The aim is to set the pressure so that BaSrRu2O6 (Imm2) reaches a lattice parameter b of 7.854 Å, to within 0.010 Å. Calculations with PBEsol in Quantum ESPRESSO are used for this. Bear in mind that the runs are limited to 0, 5, 10 and 20 GPa.

At 0 GPa, the starting point, the value is 7.883 Å. The current value is too high. It is known that pressure usually shortens the lattice parameters. This points towards 10 GPa, which gives 7.752 Å. The results at 0 GPa and 10 GPa bracket the target. We try 5 GPa, which lies between them, and get 7.815 Å. The target of 7.854 Å lies between the results for 0 GPa and 5 GPa. These are neighbouring settings. Neither result is within the tolerance. The closest is 0 GPa, at 7.883 Å. A straight line between the two reaches the target at about 2.1 GPa.

The following table gathers the runs just described. The order is that in which they were made.

```
pressure (GPa)  b (Å)
0               7.883
10              7.752
5               7.815
```